The task is to find the strain along [0001] under uniaxial stress at which Si3N4 (P6_3/m) has a minimum direct gap of 5.57 eV, within 0.02 eV. Each trial is an mBJ calculation in VASP. All geometries were taken from earlier relaxations with PBE. Only the settings 0, +0.75, +1.5 and +2.25 % can be computed. Intermediate values are not available.

We begin at 0 % and obtain 5.83 eV. The opening run, at an extreme setting, gave too high a value. That leaves settings on a single side. Next is +0.75 %, with a result of 5.72 eV.

From a linear estimate, about +1.77 % should hit the target. The closest available setting is +1.5 %, and its result is 5.61 eV. Not far enough yet, although the direction is right. A run further on, at +2.25 %, returns 5.50 eV. The neighbouring settings +1.5 % and +2.25 % give results on either side of the target of 5.57 eV, and neither is within the tolerance. Of the two, +1.5 % comes closer, with 5.61 eV. If the result varied linearly between them, the target would be reached at about +1.77 %.